### Identification of a crystal with a prescribed bulk modulus among crystals that contain platinum

The task is to identify which of 14 crystals that contain platinum has a bulk modulus of 47 GPa within 7 GPa. Candidates are calculated one after another with r2SCAN, using the unnamed code.

For each candidate, the formation energy has been obtained in earlier calculations. These values are collected in the table below.

```
candidate      structure  formation energy (eV/atom)
NiPt3Si4              Pm                     -0.6367
CoPtBr6              R-3                     -0.5194
Ti2CrPt          Heusler                     -0.5230
Cr2Pd3Pt3           Fmmm                     -0.2490
TiAu7Pt             Imm2                     -0.1413
LaPtSb             P-6m2                     -1.3284
ThPt                Cmcm                     -1.3152
NiCu2Pt           I4/mmm                     -0.0632
FeCoNi4Pt3            Cm                     -0.1643
TaAgPt3               Cm                     -0.4507
ThPt2        cubic Laves                     -1.0605
In2Pt       antifluorite                     -0.6056
CoPtF6               R-3                     -1.8467
CoPtCl6              R-3                     -0.7141
```

Among crystals that contain platinum, earlier results indicate that the bulk modulus is mostly higher where the formation energy is higher. This trend was used in selecting candidates. For Ti2CrPt, the first candidate, the bulk modulus is calculated to be 201 GPa. A crystal with a lower formation energy is required because the result lies above the target. CoPtF6, with a formation energy of -1.8467 eV/atom, is calculated next and gives 43 GPa. This is within the tolerance of the target, 47 GPa, and this crystal is therefore identified as the one sought. The search ended after two runs.